## Searching crystals that contain lead for a wanted band gap

We look for a band gap of 0.602 eV, to within 0.100 eV, among 11 crystals that contain lead, calculating the candidates one by one with PBEsol in ABINIT.

For each candidate, the formation energy is available from previous calculations and is listed below.

```
candidate             structure  formation energy (eV/atom)
ZrTi2Pb3O9                 P4mm                     -2.4231
Hf2TiPb3O9                 P3m1                     -2.5255
MgPbSe2                    P3m1                     -0.7128
CsPbI3         cubic perovskite                     -1.1860
TiSnPb2O6                 Fm-3m                     -1.8909
Fe4Si3Pb                     R3                     -0.1103
SiGeSnPb                     Pm                      0.2562
ZnPb4Te5                   C2/m                     -0.3004
HfTiSn2Pb4O12              I4mm                     -1.9524
AlGePbH                    P3m1                      0.1444
HfSnPb2O6                   R3m                     -2.0288
```

For crystals that contain lead, earlier results suggest that the band gap is mostly smaller where the formation energy is higher. We let this guide the search.

Starting with Hf2TiPb3O9, we get 2.790 eV. To bring the result down, we choose ZnPb4Te5, whose formation energy is higher at -0.3004 eV/atom. The calculation gives 0.000 eV. From the last two results, a straight line reaches the target at a formation energy of about -0.7805 eV/atom. We take MgPbSe2 (-0.7128 eV/atom), the nearest remaining candidate, and get 0.908 eV. The results so far and the rule that guided the search indicate that the crystal we are after should have a formation energy between -0.7128 eV/atom and -0.3004 eV/atom. None of the untried candidates falls in that range, so the search ends here without a match. The closest result was that of MgPbSe2, at 0.908 eV.